**Finding the biaxial strain in the (001) plane that gives Si5GeN8 (Pm) a chosen minimum direct gap**

For Si5GeN8 (Pm), we look for the biaxial strain in the (001) plane at which the minimum direct gap comes to 4.07 eV, within 0.01 eV. Each run is a calculation with PBEsol in Quantum ESPRESSO. Calculations are available only at the following settings: 0, +0.75, +1.5 and +2.25 %.

We start at 0 % and obtain 4.15 eV. Since the first run already sat at one end of the range of settings and its value was too high, the remaining candidates all lie on one side of it. Of these, +1.5 % comes next, and it gives 3.98 eV. From a straight line through the two most recent results, the target lies at about +0.71 %. So the next run is at +0.75 %, the nearest available setting. It gives 4.07 eV. That is close enough to 4.07 eV, and the search stops after three runs.